**Matching a specified degree of spin polarisation near the Fermi level among crystals that contain bismuth**

Among 11 crystals that contain bismuth, a crystal with a degree of spin polarisation near the Fermi level of 72 % (tolerance 2 %) is sought. Each candidate is calculated separately with PBEsol in VASP.

The following table gives the mean atomic mass of every candidate, which is available in advance.

| candidate | structure | mean atomic mass (u) |
|---|---|---|
| Mg2VBiN4 | I-4m2 | 45.57 |
| Gd2GaAu2Bi | P-6m2 | 164.52 |
| Nd2GaAu2Bi | P-6m2 | 160.19 |
| YbEuMg4Bi4 | C2/m | 125.82 |
| VPb2BiO6 | P4/mmm | 77.03 |
| Ba2VBiO6 | Pm | 63.06 |
| ScFe2BiO6 | R3 | 46.16 |
| TiFe2BiO6 | R3 | 46.45 |
| FeMoBiP | P3m1 | 97.94 |
| AlFe2BiO6 | R3 | 44.36 |
| LaFe2BiO6 | R3 | 55.56 |

For crystals that contain bismuth, earlier results indicate that mean atomic mass and degree of spin polarisation near the Fermi level mostly move in opposite directions: a higher mean atomic mass goes with a lower degree of spin polarisation near the Fermi level. This relation is used to select candidates.

1. The first candidate is AlFe2BiO6. Its degree of spin polarisation near the Fermi level is 100 %.
2. Above target. Selecting a higher mean atomic mass: FeMoBiP, mean atomic mass 97.94 u, result 51 %.
3. A straight line through the last two results puts the target at a mean atomic mass of about 74.98 u. Of the remaining candidates, VPb2BiO6 (77.03 u) comes nearest. It gives 68 %.
4. Joining the last two results by a straight line gives a mean atomic mass of about 72.11 u for the target. The closest candidate left is Ba2VBiO6, at 63.06 u, which yields 73 %.

Ba2VBiO6 meets the target with 73 %. The search required four runs.